**Control of the density of states near the Fermi level of MnCoAs4 (P2/m) by biaxial strain in the (001) plane**

At which biaxial strain in the (001) plane does the density of states near the Fermi level of MnCoAs4 (P2/m) reach 0.489 states/eV per atom, within 0.006 states/eV per atom? We answer this with PBEsol calculations in VASP. The accessible settings are restricted to -2, -1, 0, +1 and +2 %.

We begin at 0 % and obtain 0.420 states/eV per atom. Since the result is too low and a single run fixes no direction, +1 % is tried next and gives 0.455 states/eV per atom. A straight line through the last two runs reaches the target at about +2.0 %. The nearest available setting, +2 %, gives 0.492 states/eV per atom. This satisfies the tolerance, and the search is complete after three runs.